At which biaxial strain in its plane does the minimum direct gap of GaTe (single layer) reach 2.5 eV, within 0.1 eV? Calculations with r2SCAN in GPAW 26.7.0 can answer this. Runs were possible at a fixed set of settings only. These were -2, -1, 0, +1 and +2 %.

At +2 %, the calculation gives 1.8 eV. A value that is too low at an end of the range leaves just one direction to go. So the search moves to +1 %. This run gives 2.0 eV.

The change helped but fell short. A run further along, at 0 %, gives 2.3 eV. A straight line through the last two runs hits the target at about -0.7 %. The nearest available setting is -1 %. It gives 2.5 eV. The value is within the tolerance. No further runs are needed.